The aim was to find the pressure for which the density of SnTeO4 (Cmmm) equals 6.721 g/cm³ to within 0.030 g/cm³. To this end, PBE+D3(BJ) calculations were run with CP2K. The accessible settings are restricted to 0, 5, 10 and 15 GPa, and no runs are possible at any other value.

Initially, 0 GPa was used, and 6.193 g/cm³ was obtained. So far the result is too low. It is known that pressure raises the density. Accordingly, 5 GPa is chosen as the next setting, and 6.390 g/cm³ is obtained.

A straight line through the last two runs reaches the target at about 13.4 GPa. The nearest available setting, 15 GPa, was used next and gave 6.730 g/cm³. This lies within the tolerance, and the search is ended.